For AlBPN (P3m1), we search for the strain along [1-100] under uniaxial stress that gives a phonon-limited electron mobility at 300 K across the stress of 384.8 cm²/(V s) within 0.1 cm²/(V s). The runs use PBEsol in Quantum ESPRESSO 7.5. Mobilities combine HSE06 bands (VASP) with GGA electron–phonon couplings (Quantum ESPRESSO). Calculations are available only at -1.5, -1, -0.5 and 0 %.

At 0 %, the result is 379.6 cm²/(V s). The search began at an end of the available settings. That result falls short of the target. The next candidate is -1 %, on the only side left. It yields 385.1 cm²/(V s). Since the target lies between the runs at -1 % and 0 %, we choose -0.5 %. It gives 384.8 cm²/(V s). It matches the target of 384.8 cm²/(V s) within the tolerance. No further runs are needed.